Which of these 11 films that contain iron has a net spin moment per atom of 0.98 μB, within 0.05 μB? We find out by calculating one candidate after another with PBEsol in SIESTA 5.4.2. Earlier calculations give the density of states near the Fermi level for each candidate, as follows.

```
candidate        crystal structure                    film  DOS within 0.2 eV of the Fermi level (states/eV per atom)
MnFeNi2(110)                  Pmmm                   6.0 Å                                                       1.11
FeB4(010)                     Pnnm                  13.2 Å                                                       0.22
FeCoPt(100)                   Imm2                   6.6 Å                                                       1.07
MnFeNiPt(11-20)                R3m                   4.0 Å                                                       1.17
FeNi3(100)                    Pmmn                   6.0 Å                                                       1.17
FeNi3Pd(100)                     –  7 Å, Pd at the surface                                                       1.27
AlFeCoNi(110)                 P4mm                   8.1 Å                                                       0.57
GaFe3(111)              Cu3Au type                   6.2 Å                                                       1.11
Fe2MoB4(001)                  Immm                   6.3 Å                                                       0.54
Fe3NiSi2(010)                 Amm2                   3.9 Å                                                       0.65
MnFe2Ni3(110)                 Pmmm                   6.1 Å                                                       0.96
```

Among films that contain iron, a higher density of states near the Fermi level has mostly gone with a larger net spin moment per atom in earlier results, so the search uses that.

The first crystal calculated is MnFeNi2(110). Result: 1.84 μB.

The result is above the target, so we move to a lower density of states near the Fermi level. Fe3NiSi2(010) has 0.65 states/eV per atom and gives 0.98 μB.

So this is the crystal we were looking for.